A target density of states near the Fermi level among crystals that contain niobium

One candidate at a time, r2SCAN calculations in the unnamed plane-wave code give the density of states near the Fermi level of 11 crystals that contain niobium, until one reaches 1.031 states/eV per atom within 0.030 states/eV per atom. The table below collects the volume per atom of all candidates, as obtained in earlier calculations.

| candidate | volume per atom (Å³) |
|---|---|
| NbTe (NiAs type) | 21.69 |
| NbW2Mo3 (C2/m) | 16.07 |
| SrLaNb2O6 (I-42m) | 13.16 |
| NbAl5Pt2 (I4/mmm) | 15.31 |
| NbAlCuRh (P4mm) | 14.16 |
| TaNbW2 (P4/mmm) | 16.80 |
| Nb3Ru2N5 (R-3m) | 10.34 |
| NbP (WC type) | 16.02 |
| Hf3Nb2C5 (R-3m) | 11.95 |
| TiNb (CsCl type) | 17.32 |
| ZrNbN (P3m1) | 14.88 |

In crystals that contain niobium, the density of states near the Fermi level is mostly higher when the volume per atom is larger, as earlier results show. The search uses this trend to pick candidates.

For NbAl5Pt2, the first candidate, the result is 0.386 states/eV per atom.

The result lies below the target. Next is TiNb, whose volume per atom of 17.32 Å³ is larger, and the calculation gives 1.952 states/eV per atom.

From the last two results, a linear estimate puts the target at about 16.14 Å³ in volume per atom. Among those left, NbW2Mo3 is nearest at 16.07 Å³, and its result is 0.452 states/eV per atom.

A straight line through the last two results puts the target at a volume per atom of about 16.55 Å³. Of the remaining candidates, TaNbW2 comes nearest, at 16.80 Å³, and gives 0.684 states/eV per atom.

Result of the search: no match. Over four runs, the computed values together with the search rule have placed the expected volume per atom between 16.80 Å³ and 17.32 Å³, and no untried candidate is in that range. The closest value obtained is 0.684 states/eV per atom for TaNbW2.